The aim here is to find the biaxial strain in the (0001) plane at which CdCl2 (R-3m) has a volume per atom of 24.81 Å³, give or take 0.04 Å³. Each run uses r2SCAN+D3(BJ)-ATM in the unnamed code. Runs can be done only at -1, 0, +1 and +2 %, and at no other settings.

Run one is at 0 % and comes out at 25.03 Å³.

So far the result is too high, and stretching a crystal usually gives it more volume. That points to -1 %, and the run there gives 24.78 Å³.

This is close enough to 24.81 Å³, and the search ends.